We want to find the biaxial strain in the (11-20) plane at which Na2Hf3Cl8 (R3m) has a density of 4.470 g/cm³, give or take 0.010 g/cm³. The runs use MACE-MPA-0 in MACE. The choice is limited to 0, +1.5, +3 and +4.5 %. Runs at other settings are not possible.

At 0 %, the first calculation gives 4.623 g/cm³.

The result so far is too high, and stretching a crystal usually lowers its density. On that basis the search continues with +1.5 %, which returns 4.549 g/cm³.

Drawing a straight line through the last two results, we expect the target at about +3.1 %. The nearest setting we can use is +3 %, and it gives 4.471 g/cm³.

This meets the target of 4.470 g/cm³ within the tolerance, so no further runs are needed.